# A search over single layers for a chosen value of ionisation energy

The question is which of 11 single layers reaches an ionisation energy of 5.5 eV, within 0.1 eV. We answer it by calculating one candidate after the other with PBE in SIESTA. We did not relax the structures with the same method: that step had already been done with PBEsol. For each candidate, the table lists the band gap from earlier calculations.

```
candidate    band gap (eV)
Ga3In3Se4S2            2.0
CrClO                  0.7
GeP                    1.7
SiP                    1.9
PtSe2                  1.5
Hf2TiSe6               0.0
TiCrCl6                0.2
ZrS2                   1.1
CrCoCl6                1.2
SnSe                   0.8
PbP                    0.7
```

We let earlier results for single layers guide the choice. In those, a larger band gap mostly came with a higher ionisation energy.

Our first candidate, TiCrCl6, has an ionisation energy of 5.0 eV. The result is below the target. We therefore try CrClO, with a larger band gap of 0.7 eV, and obtain 5.5 eV. This is the crystal we were looking for, and the search ends here after two runs.